**Target mean nearest-neighbour distance among crystals of three elements**

The search covers 8 crystals of three elements. Mean nearest-neighbour distance is calculated successively with TM in VASP until a value within 0.0300 Å of 2.0681 Å is found.

Each candidate is listed with its known mean atomic mass.

| candidate | structure | mean atomic mass (u) |
|---|---|---|
| HgPbSe2 | P-4m2 | 141.43 |
| BaZrO3 | cubic perovskite | 55.31 |
| GaCuSe2 | I-42d | 72.80 |
| ZrHfO4 | I4_1/a | 55.62 |
| TiAl2Pt | P4/mmm | 74.23 |
| Ti2N2O | I4/mmm | 27.95 |
| NbPtRu2 | P4/mmm | 122.53 |
| Fe2NiSn | F-43m | 72.27 |

Trend used for selection, valid for crystals of three elements: a higher mean atomic mass usually goes with a larger mean nearest-neighbour distance, according to earlier results.

For HgPbSe2, the first candidate, the calculation gives 2.7768 Å.

Above target. A candidate with a lower mean atomic mass is taken: ZrHfO4, mean atomic mass = 55.62 u, giving 2.0609 Å.

The result matches 2.0681 Å, so this crystal is the one sought. The search ends after two runs.